**Crystals that contain indium: search for a given mean nearest-neighbour distance**

To find which of 8 crystals that contain indium reaches a mean nearest-neighbour distance of 2.278 Å within 0.020 Å, we ran PET-MAD-S 1.6+D3(BJ) calculations in UPET, one candidate at a time. Each candidate's mean atomic mass was available before the search:

```
candidate           mean atomic mass (u)
Al2In2SbAs2P (Pm)                  73.27
YSc2InN4 (Cmme)                    43.71
AlGaIn2As4 (P-42m)                 78.25
YAlInN3 (P3m1)                     45.45
Ga5InSe6 (Cm)                      78.11
In3AsP2 (Imm2)                     80.22
InSbTeSe2 (R3m)                   104.42
GaInHgTe4 (Ama2)                  127.93
```

Earlier results had shown that, for crystals that contain indium, the mean atomic mass and mean nearest-neighbour distance mostly rise together, a higher mean atomic mass going with a larger mean nearest-neighbour distance. This informed the choice.

The first candidate was In3AsP2, and its mean nearest-neighbour distance came out as 2.557 Å. Since the result was too high, we chose YSc2InN4, with a lower mean atomic mass (43.71 u). Its result was 2.272 Å. The result was within the tolerance, and the search ended with this crystal.